We look for a crystal among 12 crystals of three elements whose Debye temperature is 140 K, within 10 K. The Debye temperature is calculated with PBE+D3, using SIESTA 5.4.2, for one candidate after the other.

The volume per atom of each candidate is known from earlier calculations and is listed below.

```
candidate	structure	volume per atom (Å³)
Al3GaSb4	P-43m	29.8
SiCO4	C222_1	9.9
Zn3CdO4	P3m1	13.2
Cd2SeS	R3m	27.0
Cs2GeF6	Fm-3m	20.5
RbMgF3	cubic perovskite	14.1
ZnHg2Te3	Imm2	33.2
Li4PH	I4_1/a	13.6
KLi3Br4	Pm-3m	25.3
AlIn2N3	I-4m2	14.0
Ga4AsP3	P-43m	21.5
NaLi3I4	Pm-3m	28.2
```

For crystals of three elements, a larger volume per atom has mostly gone together with a lower Debye temperature in earlier results, and this helps us decide which candidate to try.

First, we calculate KLi3Br4. The result is 236 K. The value lies above the target. We therefore choose a crystal with a larger volume per atom, namely Al3GaSb4 (29.8 Å³), which gives 282 K. For Al3GaSb4, the value moved away from the target, contrary to the rule of thumb. This shows that the volume per atom does not decide everything, and we continue. Since the result is above the target, we look for a larger volume per atom. ZnHg2Te3, at 33.2 Å³, gives 148 K. The search ends here, as this crystal matches what we were looking for.